Target: a minimum optical phonon frequency of 1118 cm⁻¹ for TiH2 (I4/mmm), within 2 cm⁻¹. Setting varied: biaxial strain in the (001) plane. Each run is calculated with PBEsol in VASP. The set of permitted settings is limited to -1.6, -0.8, 0, +0.8 and +1.6 %.

Starting at 0 %, the run returns 1144 cm⁻¹. This is too high, and one run does not show which way to go. A second run at +0.8 % gives 1132 cm⁻¹. The last two runs define a straight line that meets the target at about +1.73 %. The nearest possible setting, +1.6 %, yields 1117 cm⁻¹. The target of 1118 cm⁻¹ is met within the tolerance after three runs.